**Finding a target maximum zone-centre phonon frequency without LO shift for Al3Sb2As (Imm2) by varying the biaxial strain in the (001) plane**

At which biaxial strain in the (001) plane does the maximum zone-centre phonon frequency without LO shift of Al3Sb2As (Imm2) reach 340.73 cm⁻¹, within 0.50 cm⁻¹? We answer this with calculations using LDA in VASP 6.6.1. Runs are available at 0, +0.8, +1.6 and +2.4 % and at no other settings.

Our starting point is 0 %, which gives 347.66 cm⁻¹. The value from the first run, made at the end of the range, is too high. The remaining settings all lie on one side, so +1.6 % comes next. It yields 340.56 cm⁻¹.

This is close enough: +1.6 % gives 340.56 cm⁻¹, so the target of 340.73 cm⁻¹ is met after two runs. An interpolation between the runs puts the exact target of 340.73 cm⁻¹ at about +1.562 %.